This workflow looks for the pressure that brings the Fermi velocity of VPt (Pmma) to 3.173 ×10⁵ m/s, with a tolerance of 0.007 ×10⁵ m/s. The calculations use TPSS in VASP 6.6.1. The crystal structures used here were relaxed beforehand with r2SCAN. Calculations are possible at 0, 2.5, 5 and 10 GPa. Settings in between these values are not covered.

The starting point is 2.5 GPa, and the result there is 3.208 ×10⁵ m/s.

The value so far is too high, but one run gives no direction. A second run at 5 GPa gives 3.246 ×10⁵ m/s.

A straight line through the last two runs reaches the target at about 0.2 GPa. The nearest available setting is 0 GPa, which gives 3.169 ×10⁵ m/s.

This value matches 3.173 ×10⁵ m/s within the tolerance, which ends the search.